## A search of crystals of space group P4/mmm by maximum zone-centre phonon frequency without LO shift

Which of 11 crystals of space group P4/mmm has a maximum zone-centre phonon frequency without LO shift of 261.20 cm⁻¹, within 10.00 cm⁻¹? To find out, I calculated the maximum zone-centre phonon frequency without LO shift for one candidate at a time. I used PBEsol in Quantum ESPRESSO.

For each candidate, the mean nearest-neighbour distance is already known from earlier work. The table shows these values.

```
candidate   mean nearest-neighbour distance (Å)
CsRbClF                                    3.09
ZrAl2PbO6                                  1.99
VWSi4                                      2.54
NbCo2Cu                                    2.51
CsPbI2Br                                   3.28
Al4CuIr5                                   2.55
BaLi4Se2I2                                 2.73
Ba6SbPN2                                   2.91
NiRu                                       2.56
RbCu4S3                                    2.43
Mg2SO                                      2.38
```

Among crystals of space group P4/mmm, a larger mean nearest-neighbour distance mostly goes with a lower maximum zone-centre phonon frequency without LO shift. This is known from earlier results. It helps us choose the next candidate. For the first run, I chose Mg2SO. Its calculated maximum zone-centre phonon frequency without LO shift is 480.79 cm⁻¹. The last result is above the target. So I looked for a larger mean nearest-neighbour distance. BaLi4Se2I2 has a mean nearest-neighbour distance of 2.73 Å and gives 377.42 cm⁻¹. A linear estimate from the last two results gives a mean nearest-neighbour distance of about 3.12 Å. The closest remaining candidate is CsRbClF, at 3.09 Å. Its result is 171.70 cm⁻¹. The last two results define a straight line. On this line, the target lies at a mean nearest-neighbour distance of about 2.93 Å. The next candidate is Ba6SbPN2, with 2.91 Å. It gives 350.88 cm⁻¹. After four runs, no matching crystal was found. The search rule and the earlier results set the expected mean nearest-neighbour distance between 2.91 Å and 3.09 Å. However, no untried candidate has a mean nearest-neighbour distance in this interval. The nearest result belongs to CsRbClF, with a value of 171.70 cm⁻¹.